The search is among 10 crystals of space group I-4m2. The target is a formation energy of -0.2737 eV/atom, within 0.0500 eV/atom. Calculations are made singly, with PBEsol in Quantum ESPRESSO. For each candidate, the mean atomic mass is known in advance. The values are as follows.

```
candidate   mean atomic mass (u)
Mg5SeS4                       33
ZrAsN2Cl                      46
Pd3Pt3Sb2                    144
NiCu8Pt3                      96
ZnCd4Se5                      91
HfTiSiGeO8                    38
B7P2N5                        15
Cd2HgSeS2                     95
FeCo2Ni                       58
VMoC                          53
```

For crystals of space group I-4m2, earlier results indicate that mean atomic mass and formation energy mostly rise together. The candidates are chosen with this in mind. For ZrAsN2Cl, taken first, a formation energy of -0.3840 eV/atom is found. The value is too low. The next candidate, VMoC, has a higher mean atomic mass (53 u). For it, -0.2610 eV/atom is obtained. The crystal sought has therefore been found.